# Selection from crystals of space group P2_1/m by density

Which of 14 crystals of space group P2_1/m has a density of 6.588 g/cm³, within 0.300 g/cm³? To answer this, the density was calculated for one candidate at a time with PBEsol in the unnamed plane-wave code. For each candidate, the known mean atomic mass is given in the following table.

| candidate | mean atomic mass (u) |
|---|---|
| Pt | 195.1 |
| Bi | 209.0 |
| TiNi | 53.3 |
| Ti2O3 | 28.7 |
| Ge | 72.6 |
| HfO3 | 56.6 |
| Sn3O4 | 60.0 |
| NaOH | 13.3 |
| ZrSe3 | 82.0 |
| Ga | 69.7 |
| GdHO2 | 47.6 |
| RbGeBr3 | 79.6 |
| RbOH | 34.2 |
| K | 39.1 |

Since, for crystals of space group P2_1/m, a higher mean atomic mass has mostly been found together with a higher density, this trend served as a guide for the choice.

The first candidate is Sn3O4, with a calculated density of 5.572 g/cm³. Since the value falls short, a candidate with a higher mean atomic mass comes next. That is Ga (69.7 u), which gives 6.436 g/cm³. Because this result lies within the tolerance, this crystal is the one sought, identified after two runs.